Search among crystals of space group R3m that contain arsenic for a specified band gap

Which of 10 crystals of space group R3m that contain arsenic has a band gap of 0.87 eV, within 0.04 eV? To answer this, candidates are calculated one after another using MS2 in VASP. Each structure had already been relaxed with PBEsol, and these calculations were performed on the resulting geometries. The search is guided by the mean atomic mass, which is already known for all candidates:

```
candidate   mean atomic mass (u)
GaIn6As7                   91.65
GaInAsN                    68.37
Al5SbAs4                   55.64
Al2In3As4N                 71.21
AlIn4AsP4                  68.51
In2SbAs                   106.58
AlIn3SbAs3                 89.75
B5As2P3                    29.68
MgCdAsI                    84.63
Ga2SbAs                    84.03
```

For crystals of space group R3m that contain arsenic, previous results indicate that the band gap is mostly smaller where the mean atomic mass is higher, and the search makes use of this.

Starting with Ga2SbAs gives a band gap of 0.00 eV.

The result lies below the target. The next choice, Al5SbAs4, has a lower mean atomic mass of 55.64 u and gives 0.88 eV.

Al5SbAs4 gives 0.88 eV, close enough to 0.87 eV. The search took two runs.